Calculations with PBE+D3(BJ), run in VASP 6.6.1, are used to locate the pressure at which the minimum direct gap of SbSeS (C2/m) comes to 0.83 eV, with a tolerance of 0.01 eV. Calculations are available at 0, 0.5, 1 and 1.5 GPa and at no other settings.

At 0 GPa, the starting point, the result is 0.91 eV.

The first run was placed at one end of the range of settings, and its result came out too high. Only settings on one side are left to try, so the search moves to 0.5 GPa, which gives 0.87 eV.

The linear estimate from the last two runs is about 1.00 GPa, and the nearest available setting, 1 GPa, yields 0.83 eV.

Since this falls within the tolerance, the search is complete.